A crystal with a minimum optical phonon frequency of 26 cm⁻¹ within 4 cm⁻¹ is sought among 13 crystals of space group I-4m2. The calculations, performed one candidate at a time, employ PET-OMat-S in UPET.

For each candidate, the bulk modulus has been determined in earlier calculations. These values are collected below.

| candidate | bulk modulus (GPa) |
|---|---|
| NbCoNiSi2 | 192.7 |
| TiPtRuSi2 | 181.8 |
| Ga2BP3 | 98.7 |
| NiCu2Ag | 141.6 |
| Mg2HgTe3 | 34.1 |
| CaMgTa2N4 | 216.4 |
| Be4CdSe3S2 | 72.4 |
| YSc2InN4 | 166.4 |
| Al2In3P5 | 67.7 |
| KMnIrAs2 | 38.6 |
| TiFePdSi2 | 162.8 |
| AlGa2Sb3 | 47.2 |
| NiPtSi | 182.9 |

As earlier results for crystals of space group I-4m2 show, candidates whose bulk modulus is higher usually have a minimum optical phonon frequency that is higher as well. The search is steered by this trend. Calculation of the minimum optical phonon frequency of NbCoNiSi2, the first candidate, gives 156 cm⁻¹. The result being too high, the search proceeds to Mg2HgTe3, whose bulk modulus of 34.1 GPa is lower. It returns 28 cm⁻¹. This identifies the crystal sought, and no further candidates need to be examined.